Finding the strain along [001] under uniaxial stress that gives SnSeS (P2/m) a desired mean nearest-neighbour distance

The aim here is to find the strain along [001] under uniaxial stress at which SnSeS (P2/m) has a mean nearest-neighbour distance of 2.6434 Å to within 0.0005 Å. We address this with PBE+D3(BJ) in VASP 6.6.1. Runs are available at 0, +1, +2 and +3 % and at no other settings.

A first run at +3 % returns 2.6474 Å. The value so far is too high. Since stretching a crystal usually moves its atoms apart, the next run moved to +1 %, which gave 2.6431 Å. This meets the target of 2.6434 Å within the tolerance, which concludes the search.